Our goal is a band gap of 2.544 eV, within 0.070 eV, and the candidates are 14 crystals of space group Cm. Each is calculated separately with GLLB-SC using GPAW 26.7.0. The structures used here were not relaxed with the same method but had been relaxed beforehand with PBE+D3(BJ).

For each candidate, the mean atomic mass is known in advance, as shown in the following table.

| candidate | mean atomic mass (u) |
|---|---|
| Mo2SeS3 | 61.18 |
| Ga4N3Cl3 | 42.73 |
| W4Te3S5 | 106.54 |
| W4Se5S3 | 102.20 |
| ScSb3Te5Se | 112.72 |
| WMo4S10 | 59.22 |
| ZrHf2Se4S2 | 92.02 |
| W3MoS8 | 75.33 |
| Mo2TeSe3 | 92.74 |
| ScB7N8 | 14.54 |
| Cd2SbPS6 | 56.99 |
| Mo4Te3S5 | 77.24 |
| WMo2Se2S4 | 73.55 |
| W3TeS5 | 93.27 |

The choice of candidates is guided by what earlier results show for crystals of space group Cm, namely that those with a higher mean atomic mass mostly have a smaller band gap.

Taking WMo2Se2S4 first, we obtain 1.236 eV. That result is too low, so a crystal with a lower mean atomic mass comes next: Ga4N3Cl3, whose mean atomic mass is 42.73 u. It gives 3.805 eV. A linear estimate from the last two results places the target at a mean atomic mass of roughly 57.86 u. Among those left, Cd2SbPS6, with 56.99 u, is nearest, and its result is 2.550 eV. Because this result meets the target of 2.544 eV within the tolerance, this crystal is the one the search was after.